# Target mean nearest-neighbour distance among crystals that contain oxygen

A mean nearest-neighbour distance of 1.96 Å, within 0.02 Å, is looked for among 14 crystals that contain oxygen. Candidates are calculated singly with RPBE in SIESTA 5.4.2.

The candidates are listed with their known mean atomic mass.

| candidate | structure | mean atomic mass (u) |
|---|---|---|
| CdAs2O6 | P-31m | 39.8 |
| RuO2 | rutile | 44.4 |
| Cu4SiCO6 | C2 | 32.5 |
| Ba3Ti2NbO9 | Cmmm | 49.6 |
| NiO | R-3m | 37.3 |
| Ba2TaAlO6 | Fm-3m | 57.9 |
| WSnO5 | Pmn2_1 | 54.6 |
| PbTiO3 | cubic perovskite | 60.6 |
| SiO2 | P6_3/mmc | 20.0 |
| ZnCdO2 | P4/mmm | 52.4 |
| SiO2 | P3_121 | 20.0 |
| KNaTa2O6 | P4/mmm | 52.0 |
| HfNbO4 | P-4m2 | 55.9 |
| HfTiO4 | I-4m2 | 48.4 |

Previous calculations on crystals that contain oxygen mostly show a larger mean nearest-neighbour distance for those with a higher mean atomic mass. The search was guided accordingly. The search is started with Ba2TaAlO6. Its mean nearest-neighbour distance is found to be 2.18 Å. The result is above the target. RuO2, whose mean atomic mass is lower (44.4 u), is calculated next, and 1.97 Å is obtained. Since the result lies within the tolerance of the target, the search among the crystals is ended here, after two runs.